We want to find the biaxial strain in the plane normal to [001] at which TiB2 (P6/mmm) has a pressure of 11.2 GPa, give or take 1.0 GPa. To find it, we run PBE in the unnamed code. We can only run the calculation at a fixed set of settings, namely -2.21, -0.84, +0.84, +2.07 and +3.86 %.

We start at +3.86 % and get -14.9 GPa. The current value is too low. It is known that stretching a crystal lowers the pressure in it. Following that, the next setting is +2.07 %, with a result of -8.6 GPa. Using a straight line through the two latest runs, we'd expect the target at about -3.6 %. We run the nearest setting, -2.21 %, and get 10.8 GPa. Since this is within the tolerance of the target value, there is no need for another run.

Here are all the runs described above, in the order they were made.

```
strain (%),pressure (GPa)
3.86,-14.9
2.07,-8.6
-2.21,10.8
```